# Setting the pressure for a given lattice parameter a of Ca4SbBr2N (I-4m2)

This page records a search for the pressure that gives Ca4SbBr2N (I-4m2) a lattice parameter a of 5.77 Å, within 0.01 Å. All runs were made with revPBE+D3(BJ) in CP2K 2026.2. Runs can be performed at the following settings only: 0, 1, 2, 3 and 4 GPa.

At 0 GPa, a value of 5.81 Å is found in the first run.

Because pressure usually shortens the lattice parameters, a value that is too high indicates on which side the next setting should lie. The setting 1 GPa was taken and yielded 5.77 Å.

The target of 5.77 Å is reached within the tolerance. No further settings were tried.